At which biaxial strain in the (0001) plane does BN (P6_3/mmc) reach a mean nearest-neighbour distance of 1.4145 Å, within 0.0020 Å? We answer this with LDA calculations in CP2K. Only the settings -1.5, -0.75, 0, +0.75 and +1.5 % are available for runs.

First, at 0 %: 1.4373 Å. Next comes −0.75 %, chosen because stretching a crystal usually moves its atoms apart and the value so far is too high. This run gives 1.4266 Å. Linearly, the last two runs point to about −1.60 %. Running at −1.5 %, the nearest available, yields 1.4158 Å. The target of 1.4145 Å is thus met within the tolerance after three runs.